# Search among crystals of four elements for a wanted maximum zone-centre phonon frequency without LO shift

Question: which of 11 crystals of four elements has a maximum zone-centre phonon frequency without LO shift of 374.02 cm⁻¹, within 20.00 cm⁻¹? The maximum zone-centre phonon frequency without LO shift is calculated for one candidate at a time with PBE+D3 in CP2K. Candidates and their mean nearest-neighbour distance from prior calculations:

<table>
<tr><th>candidate</th><th>mean nearest-neighbour distance (Å)</th></tr>
<tr><td>AlGa2BiAs2 (I-4m2)</td><td>2.54</td></tr>
<tr><td>Ga2InSbP2 (P3m1)</td><td>2.49</td></tr>
<tr><td>AlInBiAs (Pmm2)</td><td>2.64</td></tr>
<tr><td>AlGa2As2P (I-4m2)</td><td>2.43</td></tr>
<tr><td>CaLi4Se2I2 (P4/mmm)</td><td>2.64</td></tr>
<tr><td>Ga2InSbN2 (P3m1)</td><td>2.14</td></tr>
<tr><td>Cs2InAgBr6 (Fm-3m)</td><td>2.99</td></tr>
<tr><td>ZnSnSeC (I2_12_12_1)</td><td>2.23</td></tr>
<tr><td>Al2Ga3Sb3N2 (Imm2)</td><td>2.18</td></tr>
<tr><td>GaInAsN (P3m1)</td><td>2.16</td></tr>
<tr><td>Hg3TeSeS (P3m1)</td><td>2.64</td></tr>
</table>

Guide for the search: in crystals of four elements, earlier results pair a larger mean nearest-neighbour distance mostly with a lower maximum zone-centre phonon frequency without LO shift.

1. First candidate: Al2Ga3Sb3N2, with a maximum zone-centre phonon frequency without LO shift of 681.18 cm⁻¹.
2. A larger mean nearest-neighbour distance should lower the result. Candidate AlInBiAs (2.64 Å) gives 308.85 cm⁻¹.
3. The last two results, joined by a straight line, place the target near a mean nearest-neighbour distance of 2.56 Å. Of the remaining candidates, AlGa2BiAs2 (2.54 Å) is closest. Result 343.84 cm⁻¹.
4. A linear estimate through the last two points gives a mean nearest-neighbour distance of about 2.45 Å. Candidate AlGa2As2P (2.43 Å) is nearest and gives 387.00 cm⁻¹.

This crystal is the one sought. Search complete.